For Na2S (antifluorite), the minimum direct gap depends on the biaxial strain in the (110) plane. We look for the setting that gives 4.246 eV, within 0.010 eV, using PBE0@PBE in GPAW. The crystal structures were relaxed beforehand with PBEsol, a different method from the one used for these values. The choice is restricted. Runs are possible at -3, -1.5, 0, +1.5 and +3 %, and not at values in between.

A first calculation at +3 % gives 3.959 eV.

The opening run, at one extreme of the settings, fell short of the target. Because of this, only settings on one side are left. We try +1.5 % next and obtain 4.085 eV.

From the last two points, a straight line predicts the target at roughly −0.4 %. At 0 %, the nearest available setting, we get 4.204 eV.

Still short of the target, we push on in the same direction. At −1.5 % the value is 4.250 eV.

At −1.5 % we obtain 4.250 eV, and the target is met. In total the search took four runs.